**A target density among crystals of two elements**

One candidate at a time, r2SCAN+rVV10 calculations in VASP give the density of 14 crystals of two elements, until one reaches 6.832 g/cm³ within 0.500 g/cm³.

For all candidates, the mean atomic mass is known beforehand:

| candidate | structure | mean atomic mass (u) |
|---|---|---|
| TaPd3 | I4/mmm | 125 |
| YB6 | Pm-3m | 22 |
| BaGe2 | CdI2 type | 94 |
| MoCl | R-3m | 66 |
| ScSe | NiAs type | 62 |
| HC | P-3m1 | 7 |
| HfO2 | rutile | 70 |
| IrRu | P4/mmm | 147 |
| ScN | P6_3/mmc | 29 |
| Si3N4 | P6_3/m | 20 |
| SnTe | rock salt | 123 |
| SrPd2 | cubic Laves | 100 |
| PdSe | P4_2/mmc | 93 |
| KH | rock salt | 20 |

Earlier results for crystals of two elements show that those with a higher mean atomic mass mostly have a higher density. The search uses this to choose the next candidate.

1. First calculated is IrRu. Its density comes out as 17.609 g/cm³.
2. The result lies above the target. Next is ScN, whose mean atomic mass of 29 u is lower, and the calculation gives 3.647 g/cm³.
3. Drawing a straight line through the last two results places the target near a mean atomic mass of 56 u. Next is ScSe (62 u), which gives 5.011 g/cm³.
4. From the last two results, a linear estimate puts the target at about 106 u in mean atomic mass. Among those left, SrPd2 is nearest at 100 u, and its result is 8.310 g/cm³.
5. The linear estimate from the last two results is a mean atomic mass of about 83 u. The closest remaining candidate is PdSe, with 93 u. It gives 7.134 g/cm³.

That is within the tolerance, which ends the search with this crystal.